Task: determine the biaxial strain in the (001) plane for which the mean nearest-neighbour distance of ZnS (zinc blende) equals 2.323 Å to within 0.001 Å, using PBEsol calculations in Quantum ESPRESSO. Restrict the search to -2, -1, 0, +1 and +2 %, since these are the only settings at which runs can be carried out.

The first run, at 0 %, gives 2.317 Å.

The value so far is too low. Since stretching a crystal usually moves its atoms apart, the next setting to try is +2 %, which gives 2.329 Å.

Linearly, the target would lie at about +1.0 %. The closest setting available is +1 %. It gives 2.323 Å.

This is within the tolerance of the target, so the search ends here.